Our aim is a band gap of 1.10 eV for LiInTe2 (P3m1), within 0.06 eV, by choosing the thickness of a film with (11-20) faces. We find the right setting through PBEsol calculations done with VASP 6.6.1. Only the following settings can be computed: 4.5, 6.8, 9 and 11.3 Å.

We begin at 4.5 Å, which gives 2.14 eV. Too high at the first, end-of-range setting. That leaves settings on one side only. The next, 6.8 Å, gives 1.25 eV. That step helped, though not enough, so we continue to 9 Å. The result there is 1.09 eV. This is within the tolerance, so the search ends here.